Volume per atom of InAgAsCl (P3m1) as a function of biaxial strain in the (0001) plane

Search for the biaxial strain in the (0001) plane that brings the volume per atom of InAgAsCl (P3m1) to 28.377 Å³, within 0.060 Å³. The values are calculated with r2SCAN in the unnamed plane-wave code. The set of possible settings is fixed. It consists of -2, -1, 0, +1 and +2 %.

The search begins at 0 %, with a result of 28.090 Å³.

Because stretching a crystal usually gives it more volume and the current value is too low, the next setting to try is +2 %. This yields 28.730 Å³.

By a linear estimate the target lies near +0.9 %. The nearest setting available is +1 %. Result: 28.411 Å³.

The result is close enough to the target 28.377 Å³. No further run is needed.